This search goes through 15 crystals that contain phosphorus looking for a transverse speed of sound of 2.67 km/s, within 0.10 km/s. We run MACE-MPA-0 in MACE on one candidate at a time. For guidance we have the mean atomic mass of all candidates, as follows:

| candidate | mean atomic mass (u) |
|---|---|
| B5As2P3 (R3m) | 29.7 |
| LiPO2 (R-3m) | 17.5 |
| LaLuBiP (R3m) | 138.5 |
| AlPS4 (I-4) | 31.0 |
| Al3In2As3P2 (Cm) | 59.7 |
| Al2B4PN5 (C222) | 16.5 |
| Al5AsP3N (R3m) | 31.7 |
| WMoSb2P2 (Cm) | 97.5 |
| Sr2ZrHfP4 (Imma) | 71.1 |
| YOs4P12 (Im-3) | 71.9 |
| GaB3P4 (P-43m) | 28.3 |
| Al8In2As5P5 (Cm) | 48.7 |
| Ga4B2SbAsP4 (C222) | 51.8 |
| In8As4P3N (R3m) | 82.8 |
| AlGa2P3 (P3m1) | 43.2 |

For crystals that contain phosphorus, past results suggest that a lower transverse speed of sound usually comes with a higher mean atomic mass. We pick candidates with that in mind. The search opens with Al5AsP3N. Its transverse speed of sound is 3.44 km/s. To bring the value down to the target, we chose a crystal with a higher mean atomic mass, namely Ga4B2SbAsP4 at 51.8 u. The result is 2.57 km/s. This crystal meets the target of 2.67 km/s, which completes the search.